At which thickness of a film with (11-20) faces does the mean nearest-neighbour distance of Si3C (R3m) reach 1.986 Å, within 0.001 Å? Calculations with PET-OMat-S in UPET 0.3.1 answer this. Calculations are available only at the following settings: 4.9, 6.6, 8.2 and 9.9 Å.

We begin at 8.2 Å and obtain 1.998 Å. This is too high, and a single run does not tell us in which direction to move, so a second run is made at 9.9 Å. It gives 2.004 Å. Turning round after a step in the wrong direction, we try 4.9 Å and find 1.982 Å. With the target between the values at 4.9 Å and 8.2 Å, the next step is 6.6 Å, lying between these two. It yields 1.986 Å. The result meets the target of 1.986 Å within the tolerance, which ends the search after four runs.